A search through crystals that contain gold for a given bulk modulus

This search covers 12 crystals that contain gold. The goal is a bulk modulus of 186.00 GPa, within 3.00 GPa. Candidates are calculated one at a time with PET-OMAD-S in UPET.

The table below lists the volume per atom of each candidate from earlier calculations.

| candidate | volume per atom (Å³) |
|---|---|
| AuSbS2 (R-3m) | 19.803 |
| YZnAu (I4mm) | 19.723 |
| ZnAu3 (Cu3Au type) | 16.128 |
| AuPdPb4 (I422) | 24.151 |
| CuAuSn2 (P-3m1) | 20.276 |
| ScZn2Au (Heusler) | 15.747 |
| AuPd4 (R-3m) | 15.015 |
| Mg2AgAuSb2 (P-4m2) | 22.519 |
| Lu4Ag2AuPt (R-3m) | 20.875 |
| NbAu3SeS3 (R3m) | 25.829 |
| Lu4Ag2AuIr (R-3m) | 20.518 |
| Cd4AgAu3Sb4 (P-43m) | 23.459 |

The choice is guided by earlier results for crystals that contain gold. In those, the volume per atom and the bulk modulus mostly move in opposite directions. A larger volume per atom therefore points to a lower bulk modulus.

We start with CuAuSn2. The result is 85.04 GPa.

The result is below the target. The next candidate should have a smaller volume per atom. We take AuPd4, whose volume per atom is 15.015 Å³. It gives 184.50 GPa.

This crystal meets the tolerance. The search ends after two runs.